The aim is to find the strain along [0001] under uniaxial stress at which GaIn5N6 (P3m1) reaches a minimum direct gap of 0.706 eV, to within 0.005 eV. We use HSE06 calculations, run in VASP. The crystal structures used here had been relaxed beforehand with PBE. The workflow supports runs at -1, -0.5, 0, +0.5 and +1 % and at no other settings.

The first run, at 0 %, gives 0.733 eV. This is above the target, and one point is not enough to show which way to move. A second run at -0.5 % gives 0.759 eV. The linear estimate from the last two runs is about +0.52 %. The nearest setting we can use is +0.5 %, and it gives 0.706 eV. That is within the tolerance, so the search stops here.

To keep things easy to follow, all runs are collected below in the order they were done.

```
strain (%)  minimum direct gap (eV)
0                             0.733
-0.5                          0.759
0.5                           0.706
```